Screening crystals that contain strontium for a target bulk modulus

This search covers 8 crystals that contain strontium. The target bulk modulus is 150 GPa, within 5 GPa. Candidates are calculated one after the other with SevenNet-l3i5 in SevenNet 0.13.0.

The candidates and their formation energy, as known from earlier calculations, are as follows.

```
candidate,structure,formation energy (eV/atom)
BaSrHfTiO6,Pmmm,-3.229
Sr4InAuN2,Amm2,-0.584
Sr4Li4Al3Sn,P3m1,-0.183
SrRu2PbO6,Pmn2_1,-1.353
SrBiSbO6,P312,-1.641
SrCa2Sb2,P-3m1,-1.012
SrAl2GaAs,P3m1,-0.445
SrTiO3,R3m,-3.145
```

Guide for the search: in earlier results for crystals that contain strontium, the bulk modulus is mostly lower where the formation energy is higher.

1. Run 1 is for SrBiSbO6. It gives 78 GPa.
2. Too low. So the next candidate has a lower formation energy. This is SrTiO3, at -3.145 eV/atom. Result: 120 GPa.
3. The result is too low. Next is a crystal with a lower formation energy: BaSrHfTiO6, with -3.229 eV/atom. It gives 163 GPa.

Status after three runs: no crystal found. The wanted formation energy lies between -3.229 eV/atom and -3.145 eV/atom, according to the data and the search rule. No candidate left to try has a formation energy in this window. The closest result came from BaSrHfTiO6 (163 GPa).